The question is at which share of C replaced by Si the static permittivity of CN (Pnnm) reaches 8.01, within 0.09. Calculations with PBEsol in the unnamed code provide the answer. Only the settings 0, 25, 50 and 100 % can be examined, as the runs are restricted to these values.

At 50 %, the initial run yields 8.41. This is too high, and a single run does not show in which direction to move, so a second calculation is made at 100 %. It gives 8.51. The last step went in the wrong direction, so the next calculation is made on the other side, at 25 %. It gives 8.05. This is close enough to the target of 8.01, and the search ended after three runs.